**Setting the density of Hf3Si3N8 (Imm2) by pressure**

We looked for the pressure that brings the density of Hf3Si3N8 (Imm2) to 8.574 g/cm³ (tolerance 0.030 g/cm³), calculating with PET-OMAD-S+D3(BJ) in UPET. Only 0, 4, 8 and 16 GPa can be used as settings for the runs.

Starting at 0 GPa, we obtain 8.011 g/cm³. At this stage the value is too low. Given that pressure raises the density, the next setting is 8 GPa, at 8.296 g/cm³. Drawing a straight line through the last two results suggests about 15.8 GPa. The nearest setting we can use is 16 GPa, giving 8.570 g/cm³. That falls within the tolerance, which ends the search after three runs.